Tuning the volume per atom of Sc (R-3m) by adjusting the biaxial strain in the (0001) plane

For Sc (R-3m), the aim is a volume per atom of 23.4 Å³ within 0.1 Å³. The biaxial strain in the (0001) plane is varied, and each setting is calculated with PBEsol in SIESTA 5.4.2. The available settings for this search are -1, 0, +1 and +2 %, so the answer has to be taken from these alone.

The first run, at 0 %, gives 23.7 Å³. With the value too high, the choice of the next setting follows from the fact that stretching a crystal usually gives it more volume. Accordingly, −1 % is tried next, and it yields 23.4 Å³. This is within the tolerance of the target, so the search ends here.